Finding the right biaxial strain in the (0001) plane for the volume per atom of AlInBi2 (R3m)

We looked for the biaxial strain in the (0001) plane that brings the volume per atom of AlInBi2 (R3m) to 35.84 Å³, with a tolerance of 0.05 Å³, using PBEsol in SIESTA. Only the settings -0.8, 0, +0.8 and +1.6 % were possible for the runs.

At 0 %, the result is 35.45 Å³. Since stretching a crystal usually gives it more volume and our value was too low, it made sense to try +0.8 % next. That run gave 35.82 Å³. That is within the tolerance, so the search stops here.